**Finding the thickness of a hydrogen-capped film with (110) faces that gives SiGe (zinc blende) a chosen ionisation energy**

The target is an ionisation energy of 5.02 eV for SiGe (zinc blende), within 0.02 eV, and the variable to adjust is the thickness of a hydrogen-capped film with (110) faces. Each run was a calculation with PBE in GPAW. Only a fixed set of settings was available for the calculations, namely 4, 6, 7.9 and 9.9 Å, so the answer has to be one of these.

Starting at 6 Å gives a value of 4.73 eV.

The result is too low, and a second point is needed to know which way to go. At 4 Å the value is 5.02 eV.

This is close enough to 5.02 eV to meet the tolerance, and so the search ended.